At which strain along [11-20] under uniaxial stress does the volume per atom of TaWTeSe3 (P3m1) reach 21.01 Å³, within 0.02 Å³? We answer this with LDA calculations in SIESTA. In this exercise, calculations are limited to -2.4, -1.6, -0.8 and 0 %.

At 0 %, the first calculation gives 21.22 Å³.

The current value is too high. We know that stretching a crystal usually gives it more volume. That points to -0.8 % as the next setting, and it gives 21.14 Å³.

Fitting a straight line through the last two runs gives about -2.10 % for the target. The next run is therefore at -2.4 %, the nearest available setting, and gives 20.98 Å³.

Since the results at -2.4 % and -0.8 % bracket the target, we try -1.6 %, which lies between them, and get 21.06 Å³.

No setting reaches the target. The neighbouring settings -2.4 % and -1.6 % give results on either side of 21.01 Å³, but neither is within the tolerance. The closest is -2.4 %, with 20.98 Å³. A straight line between the two results reaches 21.01 Å³ at about -2.10 %.